**Screening films with (001) faces that contain oxygen for a target ionisation energy**

Target: an ionisation energy of 6.12 eV, within 0.10 eV, among 12 films with (001) faces that contain oxygen. Each candidate is calculated in turn with PBE in Quantum ESPRESSO. From earlier calculations, the mean nearest-neighbour distance of each candidate is:

```
candidate	crystal structure	film	mean nearest-neighbour distance (Å)
NaLuO2(001)	I4_1/amd	7.5 Å	2.18
Al2O3(001)	C2/m	16.5 Å	1.79
LuScO3(001)	C2/m	11.7 Å	2.10
NaBiO2(001)	C2/c	4.8 Å	2.15
TaNO(001)	C2/m	19.3 Å	1.95
ZrSO(001)	P2_13	5.7 Å	2.12
GeO2(001)	Pbcn	4.8 Å	1.76
LiAlO2(001)	P4_12_12	9.4 Å	1.78
SnO2(001)	rutile	4.9 Å	1.99
CsClO4(001)	F-43m	12.1 Å	1.79
Lu2Sc2SeO5(001)	–	12 Å, Se at the surface	2.17
BaO2(001)	I4/mmm	3.5 Å	1.96
```

Guided by earlier results for films with (001) faces that contain oxygen, where a larger mean nearest-neighbour distance mostly came with a lower ionisation energy, the search picks candidates accordingly. Run 1: NaBiO2(001), with 4.76 eV. The value is below target. A smaller mean nearest-neighbour distance should help, so TaNO(001) (mean nearest-neighbour distance 1.95 Å) was run next and gives 6.04 eV. This is the crystal the search was looking for, so it ends here.